## Finding the pressure that gives Ti2AlC (P6_3/mmc) a chosen mean nearest-neighbour distance

The target is a mean nearest-neighbour distance of 2.245 Å for Ti2AlC (P6_3/mmc), within 0.003 Å. The setting to vary is the pressure. Each run uses PBEsol in the unnamed code. The search is limited to the settings 0, 5, 10 and 15 GPa.

We start at 0 GPa. The result is 2.285 Å. The value so far is too high. We know that pressure usually brings the atoms closer together. The next setting is therefore 5 GPa. It gives 2.263 Å. From the last two runs, a straight line gives about 9.1 GPa. We take 10 GPa, the nearest setting. It returns 2.244 Å. This is within the tolerance. The search ends.

The table lists every run described above, in the order in which it was made.

| pressure (GPa) | mean nearest-neighbour distance (Å) |
|---|---|
| 0 | 2.285 |
| 5 | 2.263 |
| 10 | 2.244 |